The aim is to find the pressure that brings the maximum zone-centre phonon frequency without LO shift of SrF2 (fluorite) to 281.59 cm⁻¹ within 3.00 cm⁻¹, using PET-OMAD-S calculations performed in UPET. The available runs are restricted to the settings 0, 3, 6 and 12 GPa.

At 12 GPa, the first run yields 345.13 cm⁻¹. Because the initial run was made at the extreme setting and its value was too high, the search could continue in one direction only. At 6 GPa the value is 315.70 cm⁻¹. A linear estimate from the last two runs places the target near -1.0 GPa. The closest setting available, 0 GPa, yields 280.16 cm⁻¹. This lies within the tolerance, and the search is complete after three runs.